Finding a suitable static permittivity among crystals of three elements

We ask which of 10 crystals of three elements has a static permittivity of 25.21, within 0.70. The static permittivity is calculated with PBE+D3(BJ) in VASP 6.6.1, one candidate at a time. Earlier calculations provide the minimum direct gap for all of the candidates, summarised in the table that follows.

```
candidate	minimum direct gap (eV)
YAlO3 (P3m1)	3.1
SrSnO2 (P4mm)	1.2
ScGaO3 (P3m1)	1.7
Li2MgO2 (P-3m1)	5.2
LiHO (P4/nmm)	4.4
SiPCl (Ima2)	1.6
AlHO2 (Pmn2_1)	6.0
Li2ICl (P4mm)	4.7
Al4SeS3 (P3m1)	2.4
MgSn3O4 (Amm2)	2.0
```

Earlier results for crystals of three elements show that those with a larger minimum direct gap mostly have a lower static permittivity. This trend guides the choice among the candidates.

For Al4SeS3, the first candidate, the calculated static permittivity is 8.09. As the value is too low, the next candidate should have a smaller minimum direct gap. For SrSnO2, with 1.2 eV, the calculation gives 25.06. The search thus ends with this crystal, which matches the target of 25.21 within the tolerance. In total it took two runs.